The biaxial strain in its plane at which the work function of TaNbPdS6 (single layer) reaches 5.677 eV, within 0.007 eV, was sought by calculations at the optB86b-vdW level with VASP. The crystal structures had been relaxed beforehand with PBEsol. Only the settings 0, +1, +2 and +4 % can be used for the runs.

The search was started at 0 %. The result was 5.659 eV. A value below the target was obtained in the first run, which used a setting at one end of the range. The search is therefore continued on the one remaining side, with +2 %. The result is 5.705 eV. The last two results, joined by a straight line, place the target at about +0.8 %. At +1 %, the nearest setting available, 5.679 eV was obtained. The target of 5.677 eV is thus met within the tolerance, and the search is ended after three runs.